Which of 10 crystals of space group R-3m has a transverse speed of sound of 7.3 km/s, within 0.1 km/s? The transverse speed of sound is calculated with PBE in GPAW for one candidate at a time. Previous calculations provide the mean nearest-neighbour distance for all candidates.

| candidate | mean nearest-neighbour distance (Å) |
|---|---|
| Zr2TaB6 | 2.035 |
| AlGa | 2.871 |
| GaAs | 2.494 |
| SiC | 1.763 |
| NaYS2 | 2.797 |
| Ge2TeSe | 2.883 |
| ZrTa2B6 | 2.017 |
| CsRbF2 | 2.938 |
| Sn2TeSe | 3.078 |
| Pb2TeSe | 3.157 |

For crystals of space group R-3m, previous results indicate that the transverse speed of sound is mostly lower where the mean nearest-neighbour distance is larger. The search uses this to select candidates.

The search starts with Zr2TaB6, which gives 5.3 km/s.

Since the value is too low, SiC is chosen next for its smaller mean nearest-neighbour distance of 1.763 Å. It yields 7.3 km/s.

This crystal meets the target, and the search ends after two runs.